Our task is to find, among 10 crystals of three elements, a crystal whose formation energy is −3.29 eV/atom, within 0.10 eV/atom. We use PBEsol in Quantum ESPRESSO 7.5 and calculate one candidate after another. The table below lists the mean nearest-neighbour distance for each candidate, taken from earlier calculations.

| candidate | structure | mean nearest-neighbour distance (Å) |
|---|---|---|
| NaMgF3 | Pnma | 2.0499 |
| NaYPd10 | P6/mmm | 2.6966 |
| CoWSi | half-Heusler | 2.3814 |
| Al2GaAs3 | P3m1 | 2.4559 |
| Cd3Te2S | P-3m1 | 2.8706 |
| YNiSi3 | Cmmm | 2.3864 |
| YAlO3 | R-3 | 1.9652 |
| Pd2SiGe | P2_1/m | 2.4513 |
| LaNi2As2 | P4/nmm | 2.5391 |
| Ba3SiO5 | I4/mcm | 2.1143 |

To choose well, we use what earlier results show for crystals of three elements, namely that a larger mean nearest-neighbour distance mostly comes with a higher formation energy.

1. We start with Cd3Te2S. Its formation energy comes out as −0.31 eV/atom.
2. To bring the value down, we go to a crystal with a smaller mean nearest-neighbour distance: Ba3SiO5, at 2.1143 Å. This gives −2.98 eV/atom.
3. With a straight line through the last two results, the target should be at a mean nearest-neighbour distance of about 2.0265 Å. Nearest to that among the rest is NaMgF3, at 2.0499 Å, which gives −3.24 eV/atom.

This crystal meets the target of −3.29 eV/atom, so no more candidates need to be checked. In total the search took three runs.